One candidate at a time, PBEsol calculations in VASP give the effective electron mass of 14 crystals that contain gallium, until one reaches 0.09 mₑ within 0.01 mₑ. For each candidate, the band gap is already known from earlier calculations:

| candidate | structure | band gap (eV) |
|---|---|---|
| Ga3AlAs4 | R3m | 0.6 |
| GaAlP2 | Pmc2_1 | 1.3 |
| Sc3Ga3In2N8 | Pm | 1.3 |
| Al5GaSb3As3 | Pm | 0.5 |
| Ga4As3F3 | Cm | 0.8 |
| Sc2Ga2InN5 | Imm2 | 1.4 |
| Na2GaH4ClO4 | P4/nmm | 4.1 |
| AlGa5N6 | Pm | 2.0 |
| KNaGa2O4 | P-1 | 3.0 |
| Li4AlGa3O8 | P1 | 3.6 |
| ScGa3N4 | Pm | 2.2 |
| Ga3BP4 | R3m | 0.7 |
| ZnBeGaCuS4 | I-4 | 2.0 |
| Al2GaN3 | I4/mmm | 2.5 |

The choice of candidate follows a trend from earlier results for crystals that contain gallium: where the band gap is larger, the effective electron mass is mostly larger as well.

For Sc2Ga2InN5, the first candidate, the result is 0.35 mₑ. Too high. The next candidate, Al5GaSb3As3, has a smaller band gap of 0.5 eV and gives 0.09 mₑ. With this value inside the tolerance, the crystal is the one sought, and the workflow finishes after two runs.